**Which of the crystals that contain tantalum has the wanted formation energy?**

Using PBE in VASP, we search 10 crystals that contain tantalum for one with a formation energy of -0.5866 eV/atom, allowing a deviation of 0.0400 eV/atom. Candidates are calculated one at a time. Earlier calculations give the volume per atom for every candidate, as shown in the following table.

```
candidate      structure  volume per atom (Å³)
TaVN2              P-3m1                 9.891
HfTaNb2N4           P2/m                11.011
TaWMo2As2P2           Pm                15.770
TiTaNb2N4            R3m                10.512
TaGePbBiO6         F-43m                15.631
ZrTa              P4/mmm                20.532
TiTaSiC              R3m                13.626
Ta2V3Si         P6_3/mmc                14.762
TaC          zinc blende                14.110
Ta4VC5              C2/m                10.880
```

For crystals that contain tantalum, a larger volume per atom has mostly gone together with a higher formation energy in earlier results, and this helps us decide which candidate to try.

1. A first calculation for TiTaNb2N4 gives -1.1591 eV/atom.
2. The value lies below the target. We therefore choose a crystal with a larger volume per atom, namely TaC (14.110 Å³), which gives -0.1274 eV/atom.
3. From a linear estimate, a volume per atom of about 12.509 Å³ should hit the target. Of the remaining crystals, TiTaSiC is closest at 13.626 Å³, and its result is -0.5877 eV/atom.

This result meets the tolerance, so this crystal is the one we wanted.